Searching crystals that contain tellurium for a target mean nearest-neighbour distance

The question is which of 10 crystals that contain tellurium has a mean nearest-neighbour distance of 2.54 Å, within 0.03 Å. The mean nearest-neighbour distance is calculated with PET-MAD-S 1.6 in UPET 0.3.1, one candidate at a time. The table gives the known mean atomic mass of every candidate.

| candidate | mean atomic mass (u) |
|---|---|
| ZnHg2Te2S (Cm) | 125.6 |
| Pb3TeS2 (P-3m1) | 135.6 |
| HfRuTe (half-Heusler) | 135.7 |
| Zn4Te3Se (P-43m) | 90.4 |
| Zn2Cd2TeS3 (Pm) | 72.4 |
| CdSn2Te3 (P-3m1) | 122.1 |
| ZnTe (rock salt) | 96.5 |
| Zn6Be4Te6SeS3 (Pm) | 68.5 |
| TiRuTe (half-Heusler) | 92.2 |
| Cu2HgGeTe4 (Ama2) | 113.8 |

Earlier results show a trend among crystals that contain tellurium: the mean atomic mass and the mean nearest-neighbour distance mostly rise together, so a higher mean atomic mass points to a larger mean nearest-neighbour distance. The candidates are chosen accordingly.

The first candidate is Pb3TeS2, with a mean nearest-neighbour distance of 3.05 Å. The value is too high, which points to a lower mean atomic mass. The next candidate, Zn4Te3Se at 90.4 u, gives 2.55 Å. This crystal is the one sought, which ends the search after two runs.